Picking a crystal by its density among crystals of four elements

Which of these 13 crystals of four elements has a density of 3.3 g/cm³, within 0.1 g/cm³? We calculate the density one candidate at a time with LDA in CP2K. Listed below is the known mean atomic mass for each of the candidates.

| candidate | structure | mean atomic mass (u) |
|---|---|---|
| Ga4As2PN | Pmm2 | 59.2 |
| Al2Ag2SeS3 | C2 | 55.6 |
| Zn2Al3GaO8 | Cm | 29.2 |
| Y6ScGaN8 | C2/m | 47.5 |
| AlIn2Sb2N | I-4m2 | 85.7 |
| Al5BPN5 | P3m1 | 20.6 |
| YScIn2N4 | R-3m | 52.4 |
| HgSnPb3S5 | I4mm | 110.1 |
| ZnCd2Te2Se | Imm2 | 104.1 |
| GaIn4Sb4As | R-3m | 109.1 |
| AlInBiP | R3m | 95.4 |
| Ga2Sb2Te3Se3 | C2/m | 100.3 |
| AlInAsP | P3m1 | 61.9 |

Earlier results for crystals of four elements show that those with a higher mean atomic mass mostly have a higher density. We use this to choose the next candidate.

1. Starting with Ga4As2PN, we get 4.7 g/cm³.
2. That is too high, so the next pick has a lower mean atomic mass: Zn2Al3GaO8, at 29.2 u. It gives 5.0 g/cm³.
3. That run for Zn2Al3GaO8 moved away from the target. Mean atomic mass does not settle it by itself, and we carry on. Since that is too high, we choose Al5BPN5, with a lower mean atomic mass of 20.6 u, and obtain 3.3 g/cm³.

That is close enough to 3.3 g/cm³. This crystal is the answer, and the search took three runs.